**Candidates among crystals that contain phosphorus for a wanted minimum direct gap**

The target was a minimum direct gap of 0.67 eV, within 0.10 eV. The candidates were 11 crystals that contain phosphorus. I calculated one at a time, with rSCAN in VASP. These are the volumes per atom from earlier calculations, one per candidate.

```json
[
  {"candidate": "InBP2", "structure": "P-4m2", "volume per atom (Å³)": 17.8},
  {"candidate": "CdSnP2", "structure": "P-4m2", "volume per atom (Å³)": 25.4},
  {"candidate": "BP", "structure": "wurtzite", "volume per atom (Å³)": 11.6},
  {"candidate": "HgSiPN", "structure": "P3m1", "volume per atom (Å³)": 17.3},
  {"candidate": "K2AgP", "structure": "Cmcm", "volume per atom (Å³)": 28.0},
  {"candidate": "GaBP2", "structure": "P-4m2", "volume per atom (Å³)": 15.6},
  {"candidate": "AlBP2", "structure": "P-4m2", "volume per atom (Å³)": 15.8},
  {"candidate": "BPO4", "structure": "I-4", "volume per atom (Å³)": 10.5},
  {"candidate": "MgBe2P2", "structure": "P-3m1", "volume per atom (Å³)": 14.2},
  {"candidate": "In4As3P", "structure": "Amm2", "volume per atom (Å³)": 27.8},
  {"candidate": "Ga5AsP4", "structure": "I-4m2", "volume per atom (Å³)": 20.7}
]
```

The choice follows a trend seen for crystals that contain phosphorus: where the volume per atom is larger, the minimum direct gap is mostly smaller. I started with MgBe2P2, which gave 3.12 eV. Too high. Next was InBP2, with a larger volume per atom of 17.8 Å³. The result was 0.69 eV. This one fits, so I stopped here.